Task: find the biaxial strain in the (001) plane at which the mean nearest-neighbour distance of MoSiGe (Pnma) reaches 2.5530 Å, within 0.0020 Å. Each trial is a PET-MAD-S 1.6 calculation in UPET. Keep in mind that calculations are possible at -1.2, 0, +1.2 and +2.4 % only.

A first calculation at 0 % yields 2.5402 Å. So far the result is too low, and it is known that stretching a crystal usually moves its atoms apart. The search therefore continues with +2.4 % and obtains 2.5670 Å.

A straight line through the last two runs reaches the target at about +1.1 %. The nearest available setting is +1.2 %, which gives 2.5542 Å. This result lies within the tolerance, and the search ends here.